At which pressure does the shortest interatomic distance of NbSi2 (P6_422) come to 2.484 Å, within 0.010 Å? This was determined from PBE calculations performed in the unnamed plane-wave code. Runs are available at -2, -1, 0, 3, 7, 15, 30, 50, 75 and 100 GPa and at no other settings.

The search started at 0 GPa, where the value obtained was 2.575 Å.

It is known that pressure usually brings the atoms closer together. With the current value too high, the search moved to 3 GPa, where the result was 2.562 Å.

From a linear estimate through the last two runs, the target should be reached at roughly 21.0 GPa. At 15 GPa, the closest accessible setting, the value was 2.520 Å.

The last two results, joined by a straight line, point to about 25.3 GPa. A calculation at the nearest available setting, 30 GPa, gave 2.479 Å.

With this value inside the tolerance, the search was concluded.